This search looked for the biaxial strain in its plane that brought the ionisation energy of Hf3TiSe7S (single layer) to 6.142 eV, with a tolerance of 0.020 eV, using LAK in VASP. Before these calculations, the structures had been relaxed with PBEsol. The workflow allowed runs at 0, +1, +2 and +4 % and at no other settings.

At 0 %, the first run gave 5.755 eV.

A value that was too low came from the first run, which had used the setting at the end of the range. The search therefore continued with +2 % on the only side left, and this run gave 5.971 eV.

From the last two runs, a linear estimate placed the target near +3.6 %. The nearest available setting, +4 %, gave 6.148 eV.

This met the tolerance, and no further runs were needed. In total, three runs were made.